## Locating a target longitudinal speed of sound among crystals with the zinc-blende structure

One at a time, candidates from 12 crystals with the zinc-blende structure are calculated with SevenNet-0 in SevenNet 0.13.0 until one shows a longitudinal speed of sound of 3.2 km/s, within 0.2 km/s. Previous calculations provide the volume per atom for all candidates.

| candidate | volume per atom (Å³) |
|---|---|
| CuSe | 20.8 |
| ZnS | 20.2 |
| LiCl | 21.1 |
| MgTe | 34.5 |
| InN | 16.2 |
| MgO | 12.3 |
| InSb | 36.5 |
| AlP | 20.8 |
| MgSe | 27.0 |
| BeTe | 22.8 |
| GaAs | 23.8 |
| ScN | 14.7 |

Among crystals with the zinc-blende structure, a larger volume per atom has mostly gone together with a lower longitudinal speed of sound in earlier results, and the choice of candidates follows this trend.

The calculation for the first candidate, ZnS, yields 5.3 km/s.

To bring the value down, a crystal with a larger volume per atom is needed. MgSe, with 27.0 Å³, gives 4.8 km/s.

This is too high, so a crystal with a larger volume per atom comes next: MgTe, with a volume per atom of 34.5 Å³. It gives 3.7 km/s.

The result is too high. The next candidate therefore has a larger volume per atom: InSb, at 36.5 Å³, which gives 3.2 km/s.

This crystal is therefore the one sought, and the search ends.